### Target distance to the site's neighbours for Al2Cu (I4/mcm): a scan over share of Cu replaced by Cd

We seek the share of Cu replaced by Cd for which the distance to the site's neighbours of Al2Cu (I4/mcm) equals 2.698 Å within 0.002 Å. The calculations are done with HSE06 using the unnamed code. Only the settings 0, 6.25, 12.5 and 25 % were available for the runs.

The starting point is 0 %. It gives 2.548 Å.

Since the first setting lies at one end of the range, a result that is too low leaves only one side open. The search moves to 6.25 %. This run gives 2.699 Å.

This is close enough to the target value of 2.698 Å. The search therefore ends.

The exact target of 2.698 Å would lie at roughly 6.21 %, by interpolation between the runs.